Si3SnC4 (P3m1) and the biaxial strain in the (0001) plane needed for a target band gap

We look for the biaxial strain in the (0001) plane that brings the band gap of Si3SnC4 (P3m1) to 1.02 eV, within 0.01 eV, using vdW-DF-cx calculations in SIESTA 5.4.2. Each candidate setting must come from this list: 0, +1, +2 and +3 %.

A first calculation at +3 % yields 1.21 eV. The search starts at an extreme setting, and the value there is too high. That leaves only one direction to go. Setting +2 % comes next and yields 1.16 eV.

Drawing a straight line through the two latest points puts the target near −0.8 %. At 0 %, the nearest setting we can use, the value is 1.03 eV. This result lies close enough to the target of 1.02 eV, and the search ends after three runs.

The following table collects each calculation from the text, in the sequence in which it ran.

```
strain (%)  band gap (eV)
3                    1.21
2                    1.16
0                    1.03
```